Exercise: find the share of Te replaced by Se for which the formation energy of Cd4HgTe5 (Imm2) equals −0.50 eV/atom to within 0.01 eV/atom. We use r2SCAN, as implemented in GPAW. Only the settings 0, 40, 60, 80 and 100 % are available for the calculations.

We begin at 40 %. The result is −0.55 eV/atom. This is too low. One run alone does not tell us which way to go, so we try 80 %. It gives −0.62 eV/atom.

A straight line through the last two runs reaches the target at about 11 %. The nearest available setting is 0 %. It gives −0.50 eV/atom. This is within the tolerance. The search ends here.

The table below lists all runs described above. They appear in the order in which they were made.

\begin{tabular}{lr}
\hline
share replaced (\%) & formation energy (eV/atom) \\
\hline
40 & -0.55 \\
80 & -0.62 \\
0 & -0.50 \\
\hline
\end{tabular}